The target is a band gap of 1.629 eV for MgCdSn2O6 (R3), within 0.005 eV. We calculate with PBEsol in VASP 6.6.1 to locate the biaxial strain in the (10-10) plane that gives it. Runs are available at -0.75, 0, +0.75 and +1.5 % and at no other setting.

The search begins at 0 %, which gives 1.701 eV. Too high so far. Lacking a direction from a single run, we calculate at +1.5 % and obtain 1.629 eV. This is within the tolerance, so the search ends.